Using VASP with r2SCAN, 17 films that contain nitrogen are screened one at a time for a band gap of 2.992 eV, within 0.100 eV.

From earlier calculations, the mean nearest-neighbour distance of each candidate is:

\begin{tabular}{lrrr}
\hline
candidate & crystal structure & film & mean nearest-neighbour distance (Å) \\
\hline
HfTiN2(10-10) & P-3m1 & 8.9 Å & 2.0589 \\
ZrTi2N3(001) & Immm & 18.4 Å & 2.1182 \\
AlBN2(010) & Cm & 4.0 Å & 1.5162 \\
Sc3AlN4(11-20) & R-3m & 4.7 Å & 2.0620 \\
Ti2NbN3(001) & I4/mmm & 19.2 Å & 2.1006 \\
MgSiN2(11-20) & R-3m & 8.5 Å & 1.8390 \\
ZrAlMoN3(110) & I4mm & 4.3 Å & 2.0330 \\
B3P2N(100) & Imm2 & 9.0 Å & 1.6676 \\
ScGaN2(11-20) & P3m1 & 6.7 Å & 1.9329 \\
YSc4N5(100) & C2/m & 4.6 Å & 2.0299 \\
TiAlN2(11-20) & R-3m & 8.7 Å & 1.9923 \\
AlGa2N3(100) & Cmc2\_1 & 14.2 Å & 1.8857 \\
Ge2SnN4(010) & P2\_1/m & 6.4 Å & 1.8195 \\
AlB2N3(010) & Cc & 8.0 Å & 1.5045 \\
Al3SbPN(010) & Cm & 7.3 Å & 2.0676 \\
ScInN2(010) & Pmc2\_1 & 6.1 Å & 2.0534 \\
Ti3CN2(010) & Cmmm & 12.7 Å & 2.0812 \\
\hline
\end{tabular}

As earlier results for films that contain nitrogen show, a larger mean nearest-neighbour distance usually means a smaller band gap. Candidates are chosen with this in mind. B3P2N(100) was calculated first and gives 1.389 eV. The value is below target. A smaller mean nearest-neighbour distance should help, so AlB2N3(010) (mean nearest-neighbour distance 1.5045 Å) was run next and gives 2.972 eV. That matches the target of 2.992 eV, and the search ends after two runs.